# Crystals of space group P4/nmm screened by minimum direct gap

Task: among 10 crystals of space group P4/nmm, find one with a minimum direct gap of 3.432 eV (tolerance 0.100 eV). Method: r2SCAN+D4, in VASP, one candidate per run.

The mean nearest-neighbour distance of each candidate is known from earlier calculations:

| candidate | mean nearest-neighbour distance (Å) |
|---|---|
| LaClO | 2.637 |
| NaMgSb | 2.983 |
| BiClO | 2.565 |
| NaMgP | 2.682 |
| KMgSb | 3.147 |
| NaMgAs | 2.760 |
| BaClF | 2.831 |
| NaHO | 1.420 |
| LiHO | 1.287 |
| BiBrO | 2.611 |

Trend for crystals of space group P4/nmm from earlier results: larger mean nearest-neighbour distance, mostly smaller minimum direct gap. The candidates are chosen accordingly.

First candidate: KMgSb, with a minimum direct gap of 1.735 eV. The result falls short of the target. Next: BiBrO, whose mean nearest-neighbour distance is smaller (2.611 Å). Result: 2.782 eV. Since the last result is too low, the next candidate has a smaller mean nearest-neighbour distance: BiClO, at 2.565 Å, giving 3.437 eV. This meets the target of 3.432 eV, so the search ends with this crystal.